The aim is to find the biaxial strain in the (001) plane at which the minimum direct gap of GaAlAs2 (P-4m2) reaches 1.298 eV, within 0.009 eV. Calculations with G0W0@LDA in ABINIT 10.8.3 answer this. The geometries used here come from an earlier relaxation with PBE. Runs could be carried out at -1.5, -1, -0.5 and 0 % and at no other setting.

At 0 %, the result is 1.273 eV.

The first run was made at an extreme setting. Its result was too low. This left only the settings on one side as candidates. The next choice was −1 %, which gave 1.351 eV.

A linear estimate puts the target at roughly −0.32 %. The nearest setting, −0.5 %, gives 1.319 eV.

The search ends without a setting that meets the target. The results for the neighbouring settings −0.5 % and 0 % enclose the target of 1.298 eV. Both lie outside the tolerance. The better of the two is −0.5 %, which gives 1.319 eV. Interpolating linearly between them gives about −0.27 % for the target.